We ask at which share of N replaced by C the lattice parameter a of NbN (WC type) reaches 2.93 Å, within 0.01 Å, and answer this with PBEsol calculations in the unnamed code. Calculations are available only at the following settings: 0, 25, 50, 75 and 100 %.

The search opens with a run at 75 %, which gives 3.01 Å.

This is too high, and a single run does not show which way to go, so a second run is made at 50 %. It gives 2.98 Å.

The last two runs, joined by a straight line, point to roughly 8 %. At 0 %, the closest setting available, the value is 2.93 Å.

With the result now inside the tolerance, the search ends. It required three runs in all.